Goal: find which of 12 crystals of space group Fm-3m has a density of 4.00 g/cm³, within 0.20 g/cm³. We calculate the density one candidate at a time with PBE in VASP 6.6.1. For guidance we list the known mean atomic mass of each candidate:

| candidate | mean atomic mass (u) |
|---|---|
| InW2O6 | 64.3 |
| Cs2LiMoF6 | 48.3 |
| WHCl6 | 49.7 |
| CaH8 | 5.3 |
| LaScCl6 | 49.6 |
| MoH3 | 24.7 |
| PdSb3 | 117.9 |
| TiC3 | 21.0 |
| ZnSe3 | 75.6 |
| Y3V | 79.4 |
| AlC3 | 15.8 |
| Si3B | 23.8 |

Within crystals of space group Fm-3m, earlier results show that a higher mean atomic mass mostly means a higher density. The search relies on this rule for these crystals only.

We start with PdSb3 and get 8.20 g/cm³. Above target, so a lower mean atomic mass is next: InW2O6 (64.3 u) gives 7.97 g/cm³. Too high. We pick CaH8 with a lower mean atomic mass of 5.3 u and obtain 0.90 g/cm³. From the last two results, a straight line places the target at a mean atomic mass of about 31.2 u. MoH3, with 24.7 u, lies closest and yields 7.14 g/cm³. A straight line through the last two results puts the target at a mean atomic mass of about 14.9 u. Of the candidates left, AlC3 comes nearest (15.8 u) and gives 3.01 g/cm³. The linear estimate from the last two results points to a mean atomic mass near 17.9 u. The closest remaining candidate is TiC3, at 21.0 u. Result: 3.91 g/cm³. The result meets the target of 4.00 g/cm³, so this crystal is the answer.